**The effective hole mass of crystals that contain aluminium compared with a target value**

Using PBEsol in Quantum ESPRESSO, we calculate the effective hole mass of 13 crystals that contain aluminium one by one until one reaches 0.308 mₑ, within 0.030 mₑ.

Values of the band gap for all candidates, known from earlier calculations, are given here.

```
candidate	structure	band gap (eV)
ScAlN2	P2/m	0.6
NbAlO4	I-4m2	1.8
Y2ScAlGa4N8	C2/m	1.3
Al3Ga3As4P2	P3m1	1.0
MgZnAl4Se8	F-43m	1.6
Al6SbAsP4	Pm	0.5
YAlInN3	C2/m	1.5
AlGa2N3	Imm2	2.4
AlGa3P4	Cm	1.5
YAl2Ga4InN8	Pm	1.5
AlIn4AsP4	R3m	0.5
Al3InP4	P-4m2	1.4
TaAlPt	half-Heusler	0.6
```

For crystals that contain aluminium, previous results suggest a simple guide: where the band gap is larger, the effective hole mass is mostly larger as well. The candidates are picked with this in mind.

1. The search starts with ScAlN2, which gives 0.433 mₑ.
2. That is too high, so the next candidate has a smaller band gap: Al6SbAsP4, with 0.5 eV. It gives 0.305 mₑ.

With this result the search is complete, and this is the crystal that was looked for.